The aim is to find the pressure at which CaO (rock salt) attains a Poisson's ratio of 0.2343, to within 0.0030. Calculations with PET-OMAD-S in UPET 0.3.1 provide the answer. We restrict the runs to 0, 4, 8, 12 and 16 GPa, and no intermediate settings are computed.

A first run at 0 GPa returns 0.2184. With the first run at the edge of the range and its value too low, every remaining candidate lies on one side. The search turns to 8 GPa and obtains 0.2529. A straight line through the last two runs reaches the target at about 3.7 GPa. The nearest available setting is 4 GPa, and it gives 0.2340. This is within the tolerance of the target value, so the search ends.